The search determines the biaxial strain in the (001) plane at which the mean nearest-neighbour distance of ZrTi2Pb3O9 (Pmm2) reaches 2.0309 Å to within 0.0010 Å, using PBE calculations in VASP. Results are available solely for -0.8, 0, +0.8 and +1.6 %.

Run one, at 0 %, gives 2.0242 Å. The value so far is too low. Since stretching a crystal usually moves its atoms apart, the next run uses +0.8 %, which gives 2.0283 Å. A linear estimate places the target at about +1.31 %. The run at the nearest setting, +1.6 %, yields 2.0331 Å. The target of 2.0309 Å lies between the results for the adjacent settings +0.8 % and +1.6 %, neither of which is within the tolerance. The search therefore ends without a match. The nearest result, 2.0331 Å, belongs to +1.6 %, and linear interpolation places the target at about +1.23 %.